Among 12 crystals that contain gallium, a crystal with an elastic constant C12 of 35.55 GPa (tolerance 5.00 GPa) was sought. Each candidate was calculated in turn with PBEsol in Quantum ESPRESSO. The formation energy of each candidate was already known from earlier calculations and is listed below.

| candidate | structure | formation energy (eV/atom) |
|---|---|---|
| YGaN2 | R-3m | −0.9393 |
| AlGa3P4 | P-4m2 | −0.4487 |
| ZrGaAu | half-Heusler | −0.5912 |
| AlGaIn2O6 | P-6m2 | −2.0853 |
| Al2Ga3InN6 | P-4m2 | −0.7696 |
| ScAlGa2O6 | R3 | −2.6172 |
| Ga4SbAs2P | P-42m | −0.2506 |
| GaAl3N4 | P-43m | −1.2779 |
| ScGaAsP | R3m | −0.5592 |
| Li5GaTeN2 | P4/mmm | −0.5039 |
| GaMo3 | Pm-3n | −0.1957 |
| Sc2AlGa3N6 | P31m | −1.1159 |

Among crystals that contain gallium, earlier data showed formation energy and elastic constant C12 mostly moving in opposite directions: a higher formation energy usually meant a lower elastic constant C12. Candidates were picked accordingly.

The search started with ScAlGa2O6, which gave 176.89 GPa.

Too high. The next candidate, Al2Ga3InN6, had a higher formation energy (−0.7696 eV/atom) and gave 58.12 GPa.

A straight-line estimate through the two latest results pointed to a formation energy near −0.4185 eV/atom. Among the candidates left, AlGa3P4 (−0.4487 eV/atom) was closest. Its result was 32.20 GPa.

This crystal satisfied the criterion, and the search was closed.